We seek the biaxial strain in its plane that brings the maximum zone-centre phonon frequency without LO shift of CdI2 (single layer) to 133.1 cm⁻¹. The tolerance is 0.8 cm⁻¹. Calculations use PBEsol in Quantum ESPRESSO. Calculations are available only at 0, +1, +2 and +4 %.

The search begins at 0 %, with a result of 148.5 cm⁻¹.

The search began at an end of the available settings. That result exceeds the target. The next candidate is +1 %, on the only side left. It yields 143.0 cm⁻¹.

A straight line through the last two points meets the target near +2.8 %. We take +2 %, the nearest setting, which gives 138.9 cm⁻¹.

The last two runs suggest, by a straight line, about +3.4 %. The closest setting we can use is +4 %. It yields 133.2 cm⁻¹.

The target is reached within the tolerance. In total, four runs were made.